Crystals with the cubic perovskite structure: selection by elastic constant C11

Which of 9 crystals with the cubic perovskite structure has an elastic constant C11 of 314.57 GPa, within 10.00 GPa? Candidates are run in turn with SevenNet-0 in SevenNet.

Earlier calculations give the following values of formation energy for the candidates.

| candidate | formation energy (eV/atom) |
|---|---|
| RuPbO3 | −0.9285 |
| TiGeO3 | −1.9667 |
| CsTlBr3 | −1.2445 |
| CsCdCl3 | −1.5572 |
| PbTiO3 | −2.3240 |
| LaScO3 | −3.3790 |
| SrZrO3 | −3.2214 |
| CsCdBr3 | −1.3616 |
| ScGaO3 | −1.5118 |

Guiding rule, from earlier results for crystals with the cubic perovskite structure: the formation energy and the elastic constant C11 mostly move in opposite directions, so a higher formation energy points to a lower elastic constant C11.

The search begins with PbTiO3, for which the result is 279.75 GPa. This is too low, so a crystal with a lower formation energy is next: SrZrO3, with −3.2214 eV/atom. It gives 313.88 GPa. The search ends here with this crystal. Total: two runs.